## Search for a target formation energy among crystals of four elements

The aim is a crystal among 9 crystals of four elements whose formation energy is -2.344 eV/atom, within 0.090 eV/atom. The formation energy is obtained with r2SCAN in VASP 6.6.1 for one candidate after another.

The following values of mean nearest-neighbour distance come from earlier calculations on the candidates.

```
candidate	structure	mean nearest-neighbour distance (Å)
Bi2Sb2Te3Se3	Pm	2.769
CaVAsO6	Cm	1.765
Y2Cu3BiO6	C2/m	1.942
Mg4TiSiO8	P3m1	1.817
Sr2CaAsBr3	P4/mmm	3.053
Ga2CdGeAs4	I-42m	2.470
Al3Ga3Sb4As2	Pm	2.558
AlGa4In3P8	Pm	2.393
Al3In3Sb2N4	P3m1	2.228
```

Among crystals of four elements, a larger mean nearest-neighbour distance has mostly gone with a higher formation energy in earlier results. The search uses this to pick the next candidate. The search starts with Ga2CdGeAs4, which gives -0.294 eV/atom. Too high, so the search moves to a smaller mean nearest-neighbour distance. CaVAsO6, with 1.765 Å, gives -2.328 eV/atom. This crystal meets the target of -2.344 eV/atom, so the search stops here.